Among 10 crystals that contain magnesium, the task is to find a crystal whose volume per atom is 23.152 Å³ to within 0.800 Å³. The volume per atom is calculated with PBE+D3(BJ), in VASP 6.6.1, candidate by candidate.

Each candidate's mean atomic mass is known in advance:

| candidate | mean atomic mass (u) |
|---|---|
| CaMg2Cl6 (C2/m) | 33 |
| BaMg2Bi2 (P-3m1) | 121 |
| MgZnI2Br2 (Pmm2) | 84 |
| Mg10GaBi (C2) | 43 |
| MgCuS2 (P-6m2) | 38 |
| MgGe2O5 (Cmcm) | 31 |
| Mg3Zn2CdSe3S3 (P31m) | 54 |
| Mg5ZnO6 (P-4m2) | 24 |
| Mg2Si (antifluorite) | 26 |
| MgCdAsCl (P3m1) | 62 |

For crystals that contain magnesium, earlier data link a higher mean atomic mass to a larger volume per atom in most cases, and this steers the selection.

Starting with MgCdAsCl, the calculated volume per atom is 27.779 Å³.

That is too high. The next candidate has a lower mean atomic mass: Mg10GaBi (43 u), which gives 21.745 Å³.

Drawing a straight line through the last two points gives a mean atomic mass of roughly 47 u. Nearest among the rest is Mg3Zn2CdSe3S3 (54 u), yielding 23.397 Å³.

This crystal is the one sought, and the search ends.